At what biaxial strain in the (001) plane does the in-plane stress of Ba2Cd2BiAsF2 (P4mm) come to 0.3 GPa, within 0.1 GPa? This is answered by calculations with PBE, carried out in the unnamed code. Calculations exist at -1, -0.5, +0.5 and +1 %. Settings in between were not run.

A first run is made at -1 %. It gives -0.7 GPa.

At this point the value is too low. The search continues on the side given by the fact that more stretching needs more tensile stress, which leads to +0.5 % and a result of 0.3 GPa.

The result is within the tolerance, so the search stops here.